A transverse speed of sound of 4.096 km/s, within 0.100 km/s, is sought among 10 crystals that contain aluminium. Candidates are calculated one after another with PET-OMat-S+D3(BJ) in UPET.

Earlier calculations provide the volume per atom of all candidates. They are collected in the table below.

| candidate | structure | volume per atom (Å³) |
|---|---|---|
| Sc6AlInN8 | Pmmm | 11.09 |
| ScAl4Ga2InP8 | Pm | 21.44 |
| Al3SbAs2 | P3m1 | 24.81 |
| Al4GaInSb2As4 | Cm | 25.56 |
| AlBN2 | P3m1 | 8.20 |
| Al3In3Bi3As2P | Cm | 29.73 |
| Al3CuP2Se2 | P-4m2 | 20.72 |
| Al5BiSb4 | R3m | 29.71 |
| Sc2AlN3 | R3 | 12.26 |
| AlGa2AsP2 | Cm | 21.04 |

In crystals that contain aluminium, the volume per atom and the transverse speed of sound mostly move in opposite directions, as earlier results show. Those with a larger volume per atom thus tend to have a lower transverse speed of sound. This guided the search. The search begins with AlGa2AsP2, which gives 3.379 km/s. The value is too low. The search moves to a smaller volume per atom. Sc2AlN3, with 12.26 Å³, gives 4.153 km/s. This is the crystal that was looked for. No further crystals were checked.